The aim here is to find the biaxial strain in the (110) plane at which the band gap of FeSi (P2_13) reaches 0.299 eV, within 0.007 eV. Calculations with mBJ in VASP provide the answer. Before these calculations, the crystal structures had been relaxed with a different method, HSE06. Runs are available at -4.5, -3, -1.5 and 0 % and at no other settings.

At 0 %, the opening run comes out at 0.374 eV. The search began at the edge of the range, where the result turned out too high. That narrowed the options to settings on one side only, and the following run, with -3 %, gives 0.299 eV. That is within the tolerance, so the search ends there, after two runs.